Search of sheets that contain gallium for a given ionisation energy

Target: an ionisation energy of 5.231 eV within 0.050 eV, among 10 sheets that contain gallium. Each candidate is calculated in turn with PBE+D3(BJ) in the unnamed plane-wave code.

For each candidate, the band gap from earlier calculations is as follows.

```
candidate           form  band gap (eV)
Ga3SeS2     single layer          2.212
Ga3Te2Se    single layer          1.561
GaIn3Se3S       2 layers          1.146
GaS             4 layers          1.733
Ga3InSe4        2 layers          1.302
GaTeCl          2 layers          2.216
GaIn2Se3    single layer          1.732
AlGaTe2         2 layers          1.332
Ga2SeS      single layer          2.216
Li3AlGa2S6      2 layers          2.306
```

The choice is guided by earlier results for sheets that contain gallium: where the band gap is larger, the ionisation energy is mostly higher as well. The search starts with Ga2SeS, whose ionisation energy comes out as 6.009 eV. Too high. Next is Ga3Te2Se, whose band gap is smaller at 1.561 eV, giving 5.095 eV. A straight line through the last two points calls for a band gap of about 1.658 eV. GaIn2Se3, whose band gap is 1.732 eV, comes nearest and gives 5.931 eV. Search ended without a match after three runs. From the results and the search rule, the wanted crystal should have a band gap between 1.561 eV and 1.732 eV, but no untried candidate falls in that range. Closest result: Ga3Te2Se, at 5.095 eV.